The in-plane stress of InSb (wurtzite) and the biaxial strain in the (0001) plane needed to reach a given value

We now ask at which biaxial strain in the (0001) plane the in-plane stress of InSb (wurtzite) reaches 1.511 GPa, to within 0.200 GPa, and we answer this with calculations using TPSS in VASP. The only settings at which we can run the calculation are -2, -1, +1 and +2 %.

The search opens with a run at −1 %, which gives −0.875 GPa. To correct a value that is too low, we use the fact that more stretching needs more tensile stress. It points to +1 % as the next setting, for which we find 0.800 GPa.

Fitting a straight line to the last two points, we expect the target at about +1.8 %, so the next run is at +2 %, the nearest available setting. It yields 1.516 GPa. This meets the target of 1.511 GPa within the tolerance, which brings the search to an end.